**The minimum direct gap of Be2C (Fm-3m) as a function of shear strain ε_xy**

To determine the shear strain ε_xy that gives Be2C (Fm-3m) a minimum direct gap of 3.89 eV (within 0.03 eV), I performed calculations with PBEsol in the unnamed code. The available data are limited to the settings 0, +0.29, +0.57, +0.86, +1.14, +1.43, +1.71 and +2 %.

At 0 %, the starting point, the result is 4.12 eV. I began at one end of the range of settings, and the result there was too high. All remaining candidates lie on the opposite side, so the second run uses +0.29 %. It gives 4.04 eV. From the last two runs, a linear estimate puts the target at roughly +0.83 %. At +0.86 %, the nearest available setting, the result is 3.90 eV. With this result inside the tolerance, no further runs are needed. The search took three runs.

I summarise the runs of this section in the table below, keeping the order in which they were done.

| strain (%) | minimum direct gap (eV) |
|---|---|
| 0 | 4.12 |
| 0.29 | 4.04 |
| 0.86 | 3.90 |